We have 9 crystals that contain arsenic and want one with a band gap of 1.211 eV, give or take 0.060 eV. Each candidate gets its own HSEsol calculation in VASP 6.6.1. The structures come from an earlier relaxation with LDA. For each candidate, the table lists the mean atomic mass, which is known beforehand.

| candidate | mean atomic mass (u) |
|---|---|
| Ga2InAs3 (Imm2) | 80 |
| Al3Ga3Sb5As (P3m1) | 81 |
| GaInAsP (P3m1) | 73 |
| GaInSbAs (P3m1) | 95 |
| Li4Zn4AsP3 (P-43m) | 38 |
| Al3Sb2As (I-4m2) | 67 |
| In3Sb2As (I-4m2) | 110 |
| Ba2TaAsO6 (Fm-3m) | 63 |
| CsHg4As3 (P4/mmm) | 145 |

Earlier results for crystals that contain arsenic show that those with a higher mean atomic mass mostly have a smaller band gap. This trend guides the choice of candidates.

For Ga2InAs3, the first candidate, the calculation returns 1.069 eV. Since the value lies below the target, we choose GaInAsP for its lower mean atomic mass, 73 u. Its result is 1.218 eV. This crystal fits the target, and the search finishes after two runs.